Search among crystals that contain tin for a crystal with the wanted effective hole mass

Among 12 crystals that contain tin, we look for one whose effective hole mass equals 1.596 mₑ, within 0.060 mₑ, calculating one candidate after another with PBEsol in VASP 6.6.1.

From earlier calculations, the band gap of every candidate is already known:

| candidate | structure | band gap (eV) |
|---|---|---|
| LaTaSn2O6 | Fm-3m | 1.2 |
| Sn2Se3S | C2 | 1.1 |
| Hf3SnO8 | Fmm2 | 3.6 |
| TiMn2SnO6 | R3 | 0.6 |
| Zr2SnPb3O9 | Pm | 2.6 |
| CaSnPbCl6 | P312 | 2.8 |
| Ti4Pt4SnPb3 | P-43m | 0.8 |
| Si2SnPbO8 | Cmmm | 0.9 |
| HfTi2SnO8 | P3m1 | 3.8 |
| Be2GeSnAs4 | I-4 | 0.6 |
| Ge4SnC | P2_1 | 0.5 |
| Hf3Si2Ge2SnO16 | Pmm2 | 1.7 |

The search draws on earlier results for crystals that contain tin, which show that a larger band gap mostly comes with a larger effective hole mass.

First, we calculate Ti4Pt4SnPb3 and obtain 0.652 mₑ. To bring the result up toward the target, we choose a larger band gap: CaSnPbCl6 with 2.8 eV, giving 0.843 mₑ. Since the value is too low, the next choice is HfTi2SnO8, with a larger band gap of 3.8 eV. The calculation returns 1.536 mₑ. This crystal matches the target of 1.596 mₑ, so no further candidate is needed.